Target: a lattice parameter c of 17.184 Å for Si2Sn (I-4m2), to within 0.100 Å, by varying the share of Si replaced by As. Calculations were done with PBE in VASP 6.6.1. We can carry out calculations at 0, 5, 12.5 and 25 %, and at no other settings.

The run at 25 % comes out at 16.776 Å.
The opening run used the end setting and fell short. Only one side of the range is left to try, so the next run uses 12.5 %, giving 17.429 Å.
No setting meets the tolerance. The target of 17.184 Å lies between the results for the neighbouring settings 12.5 % and 25 %, but neither is close enough. The closer is 12.5 %, at 17.429 Å. A straight line between the two results reaches the target at about 17.2 %.